# In search of the right biaxial strain in the (0001) plane: the band gap of GaN (wurtzite)

At which biaxial strain in the (0001) plane does the band gap of GaN (wurtzite) reach 1.839 eV, within 0.010 eV? Calculations with PBEsol in VASP are used to answer this question. Calculations are available only at the following settings: -1.5, -0.75, 0, +0.75 and +1.5 %.

The first run, at -0.75 %, gives 1.932 eV. The value exceeds the target. Since one point alone gives no direction, a further run follows at 0 %, yielding 1.901 eV. A linear estimate from the two most recent results points to roughly +1.50 %. The closest setting that can be used is +1.5 %, and it yields 1.737 eV. On a linear estimate from the last two runs, the target lies near +0.57 %. The nearest setting on offer is +0.75 %, with a result of 1.842 eV. With this result inside the tolerance, the search is complete after four runs.